### Matching a target electron affinity within films that contain magnesium

Goal: among 11 films that contain magnesium, find one whose electron affinity is 3.414 eV, allowing 0.070 eV either way. We run PBE in GPAW for one candidate at a time. We relaxed the structures with PBEsol first and then ran the calculations on them.

We start from the band gap of the candidates, which earlier calculations have already provided.

```
candidate         crystal structure                    film  band gap (eV)
MgSnO3(11-20)                   R-3                   7.9 Å            1.3
MgGeSe3(11-20)                  R3c                  13.2 Å            0.5
MgCdSeS(11-20)                 P3m1                   4.2 Å            2.9
MgNb2O5(001)                   Cmcm                   4.9 Å            1.2
MgZn2Te3(11-20)                P3m1                   6.5 Å            1.8
MgTiIn2N4(11-20)              P-6m2                   7.0 Å            0.8
MgHfTiO5(001)                  C2/m                  10.1 Å            1.7
Mg3TeSeS(11-20)                P3m1                  10.6 Å            2.2
MgZnSe2(11-20)                    –  8 Å, Se at the surface            2.5
Mg2ZnO3(10-10)                P-3m1                   5.2 Å            1.3
Mg3P2(11-20)                  P-3m1                  10.3 Å            0.9
```

Among films that contain magnesium, a larger band gap has mostly gone together with a smaller electron affinity in earlier results, which helps guide the choice here.

First up is Mg3P2(11-20), with an electron affinity of 3.508 eV.

The result is above the target, so we move to a larger band gap and try MgSnO3(11-20), at 1.3 eV. It gives 5.486 eV.

The result for MgSnO3(11-20) went the wrong way, so the band gap alone does not decide it. We continue with the search. To bring the value down, we choose a crystal with a larger band gap, namely MgCdSeS(11-20) (2.9 eV). The result is 3.449 eV.

This is close enough to the target of 3.414 eV, so the search ends with this crystal after three runs.